We searched 11 films with (001) faces for one with an ionisation energy of 6.604 eV, within 0.200 eV, calculating the ionisation energy of each candidate in turn with HSE06 in the unnamed plane-wave code. The band gap of each candidate was already known from earlier calculations and is listed below.

| candidate | crystal structure | film | band gap (eV) |
|---|---|---|---|
| Li2O(001) | Pnma | 14.6 Å | 3.91 |
| Ba2SrS3(001) | Immm | 13.2 Å | 3.01 |
| Ba2CuP2O8(001) | C2/m | 19.8 Å | 3.59 |
| ScVO4(001) | I4_1/a | 10.6 Å | 4.13 |
| Ag2SeO4(001) | Fddd | 12.5 Å | 2.58 |
| GeN2(001) | Pa-3 | 7.0 Å | 2.18 |
| SrGeF6(001) | Fm-3m | 12.6 Å | 8.17 |
| Ag2SO3(001) | P2_1/c | 14.1 Å | 3.71 |
| Sr5TeSe4(001) | I4/m | 6.3 Å | 3.27 |
| NbGaO4(001) | P2/c | 12.4 Å | 4.29 |
| ZnMoO4(001) | P2/c | 7.3 Å | 3.85 |

Among films with (001) faces, earlier results indicated that the ionisation energy was mostly higher where the band gap was larger. The search was guided by this.

The calculation for the first candidate, Ba2SrS3(001), gave 4.311 eV.

Since the value was too low, the next candidate had a larger band gap. This was NbGaO4(001), with a band gap of 4.29 eV, and it gave 7.904 eV.

A straight line through the last two results put the target at a band gap of about 3.83 eV. Of the candidates left, ZnMoO4(001) came nearest, at 3.85 eV, and it gave 8.577 eV.

Against expectation from the rule of thumb, the value for ZnMoO4(001) moved away from the target, so other factors besides band gap played a part. The search was continued. Because the last result was too high, Sr5TeSe4(001), with a smaller band gap of 3.27 eV, was calculated next and gave 5.143 eV.

A linear estimate based on the last two results gave a band gap of about 3.52 eV. Ba2CuP2O8(001), with 3.59 eV, came nearest of the candidates left and gave 6.670 eV.

This was the crystal in question, found after five runs.